The study seeks the pressure at which Ga3AlAs4 (P-43m) has a band gap of 1.03 eV, within 0.03 eV. We run PBE in CP2K 2026.2 to find it. Runs are available at 0, 2, 4 and 6 GPa and at no other setting.

A first calculation at 0 GPa gives 0.46 eV. With the first run at an end setting already too low, the search continues in the one direction left open. It tries 4 GPa and obtains 0.86 eV. A straight line through the last two runs reaches the target at about 5.7 GPa. The nearest available setting, 6 GPa, gives 1.03 eV. The result lies within the tolerance, which ends the search after three runs.